The task is to find the biaxial strain in the (0001) plane at which Nb2C (CdI2 type) has a volume per atom of 14.12 Å³, within 0.02 Å³. The calculations are carried out with PBE in CP2K. Calculations can only be run at the following settings: -1, -0.5, 0, +0.5 and +1 %.

Starting at 0 %, we obtain 14.31 Å³. At this stage the value is too high. We know that stretching a crystal usually gives it more volume, so we move to -0.5 % and obtain 14.21 Å³. From a straight line through the two most recent points, the target lies near -0.95 %. At -1 %, the nearest available setting, the result is 14.11 Å³. As this falls within the tolerance, we stop the search, having made three runs in total.